Which pressure puts the maximum zone-centre phonon frequency without LO shift of MgSnN2 (R3m) at 655.4 cm⁻¹, allowing 2.0 cm⁻¹ either way? Runs with PBE in SIESTA provide the answer. The calculations could be run only at 0, 2.5, 5, 7.5 and 10 GPa.

A first run at 0 GPa returns 633.4 cm⁻¹. The first result, from an end of the range, was too low. All remaining settings lie on one side of it. The next choice is 5 GPa. That run returns 656.5 cm⁻¹.

It lies within the tolerance of the target. No further run is needed. Interpolating between the calculated points gives about 4.76 GPa for exactly 655.4 cm⁻¹.